**Searching sheets that contain tellurium for a target electron affinity**

Which of 13 sheets that contain tellurium has an electron affinity of 4.15 eV, within 0.04 eV? We calculate the electron affinity for one candidate at a time, with rev-vdW-DF2 in Quantum ESPRESSO. The band gap of every candidate is already known from earlier calculations. Here they are.

```json
[
  {"candidate": "GeBi2Te4", "form": "parallel, Te over Te", "band gap (eV)": 0.901},
  {"candidate": "BiSbTeSe2", "form": "2 layers", "band gap (eV)": 0.571},
  {"candidate": "WTe2", "form": "turned 180°, Te over a hollow", "band gap (eV)": 1.099},
  {"candidate": "GaBi2SbTe6", "form": "2 layers", "band gap (eV)": 0.237},
  {"candidate": "Bi3SbTe6", "form": "single layer", "band gap (eV)": 0.898},
  {"candidate": "FeTe2C2N2", "form": "single layer", "band gap (eV)": 0.966},
  {"candidate": "SnBiSbTe4", "form": "turned 180°, Te over Sb", "band gap (eV)": 0.489},
  {"candidate": "Bi2Te3", "form": "3 layers", "band gap (eV)": 0.469},
  {"candidate": "Ge2Bi3SbTe8", "form": "single layer", "band gap (eV)": 0.960},
  {"candidate": "GeSnTe2", "form": "single layer", "band gap (eV)": 0.696},
  {"candidate": "SnTe", "form": "single layer", "band gap (eV)": 0.660},
  {"candidate": "HgPbTe2", "form": "single layer", "band gap (eV)": 0.462},
  {"candidate": "SnSb2Te4", "form": "2 layers", "band gap (eV)": 0.361}
]
```

A rule of thumb guides the next pick. In earlier results for sheets that contain tellurium, those with a larger band gap mostly have a smaller electron affinity. First up is SnBiSbTe4, with an electron affinity of 4.50 eV. To bring the value down, we need a larger band gap. GeSnTe2 has 0.696 eV and gives 3.98 eV. Draw a straight line through the last two points. It reaches the target at a band gap of roughly 0.628 eV. SnTe, at 0.660 eV, is the closest match left. It gives 4.13 eV. SnTe meets the target of 4.15 eV, with 4.13 eV. The search took three runs.